Calculations at the PET-MAD-S 1.6 level in UPET were used to locate the strain along [11-20] under uniaxial stress at which MgCdTe2 (P3m1) attains a uniaxial stress of 0.98 GPa, to within 0.10 GPa. Runs can be carried out only at -3, -1.5, +1.5 and +3 %, with no intermediate settings.

The search starts at −3 % with a result of −1.07 GPa. With the current value too low, the choice of the next setting follows from the fact that more stretching needs more tensile stress. Accordingly, −1.5 % is calculated next and yields −0.53 GPa. The linear estimate based on the last two runs is about +2.7 %, and the closest setting that can be used, +3 %, gives 1.04 GPa. This value is within the tolerance, so the search ends after three runs.